Choosing a crystal with a set density from a group of crystals that contain oxygen

This search looked for a crystal among 15 crystals that contain oxygen with a density of 4.4 g/cm³, within 0.2 g/cm³. The density was computed one candidate at a time, with PBEsol in Quantum ESPRESSO 7.5. The following table lists the candidates with their mean atomic mass, which did not need to be calculated.

```
candidate          structure  mean atomic mass (u)
CaMoO3      cubic perovskite                  36.8
ScVO4               I4_1/amd                  26.6
BaScBO3F2              P-62c                  34.9
LaGaO3                  R-3c                  51.3
BaSrTaAlO6             F-43m                  52.9
ScNbSi2O8              I-4m2                  26.8
ZrNbO4                 P-4m2                  41.4
LaYScAlO6                I-4                  39.6
Cu2PbO2                 C2/c                  73.3
LiTaO3                  C2/m                  47.2
ZnGeO3                  C2/m                  37.2
Sn2OF5                  C2/m                  43.6
CaMgSO                   R3m                  28.1
Rb2O                  rutile                  62.3
Zr3HfO8                 Pmm2                  48.3
```

For crystals that contain oxygen, earlier results had shown that a higher mean atomic mass mostly went with a higher density. The next candidate was chosen with this in mind.

The first calculation was for LaGaO3, and the result was 7.3 g/cm³. Since the result was above the target, I moved to a lower mean atomic mass and took CaMgSO (28.1 u). This gave 3.0 g/cm³. From a straight line through the last two results, the target corresponded to a mean atomic mass of about 35.7 u. Among the candidates left, BaScBO3F2 was nearest at 34.9 u. Its result was 4.5 g/cm³. The result was within the tolerance, so this crystal was the one looked for.